In this exercise we ask at which share of In replaced by Sc the volume per atom of GaInO3 (P6_3/mmc) reaches 11.07 Å³, within 0.03 Å³. We answer it with PBEsol calculations in the unnamed plane-wave code. For this exercise, a calculation can be done at 0, 25, 50, 75 and 100 %, but not in between or beyond these values.

At 25 %, the first calculation gives 11.41 Å³.

The value is above the target, but a single run does not show the direction. A second run at 75 % gives 11.09 Å³.

That is within the tolerance of the target, so no further runs are needed.